To identify which of 11 crystals of three elements had a bulk modulus of 43.0 GPa within 9.0 GPa, the candidates were calculated individually with HISS in the unnamed code.

For each candidate, the mean nearest-neighbour distance obtained in earlier calculations is listed in the table that follows.

```
candidate,structure,mean nearest-neighbour distance (Å)
NiSiGe,P4/nmm,2.359
CaSiO3,cubic perovskite,1.923
Ti2VC3,Immm,2.093
CaGeO3,cubic perovskite,2.009
V6GeSn,Pm-3,2.426
BaMgGa3,I-4m2,2.837
TaW2Mo,Heusler,2.753
Y3GaO,Pm-3m,2.535
TiNiGe,half-Heusler,2.415
Y3ScO,Pm-3m,2.655
Mg2Sc6C,Fm-3m,2.472
```

The choice of candidates was guided by earlier results for crystals of three elements, in which the bulk modulus was mostly lower where the mean nearest-neighbour distance was larger. The search began with NiSiGe, which gave a bulk modulus of 153.3 GPa. As the value exceeded the target, the next candidate was Y3ScO, whose mean nearest-neighbour distance was larger at 2.655 Å. The result was 69.0 GPa. A straight line through the last two results put the target at a mean nearest-neighbour distance of about 2.746 Å. Of the candidates left, TaW2Mo came nearest, at 2.753 Å, and it gave 299.4 GPa. The result for TaW2Mo moved away from the target, contrary to the rule of thumb, which showed that the mean nearest-neighbour distance was not the only factor. Being too high, the result led to the choice of BaMgGa3, a crystal with a larger mean nearest-neighbour distance of 2.837 Å, which yielded 47.5 GPa. With this result the search was complete, as the crystal met the target.